At what biaxial strain in the (0001) plane does the volume per atom of Ga5As2P3 (R3m) come to 21.29 Å³, within a tolerance of 0.06 Å³? This is settled by calculations at the PET-MAD-S 1.6+D3(BJ) level in UPET. Calculations are, however, available only at -1.2, 0, +1.2 and +2.4 %, so the answer must be drawn from these settings alone.

The calculation at 0 % returns 20.89 Å³. It is known that stretching a crystal usually gives it more volume. As the result obtained so far is too low, the search moves accordingly to +2.4 %, where the value is 21.69 Å³. A straight line through the last two runs reaches the target at about +1.2 %. The nearest available setting is +1.2 %, which gives 21.28 Å³. With the target met to within the tolerance, nothing further is required.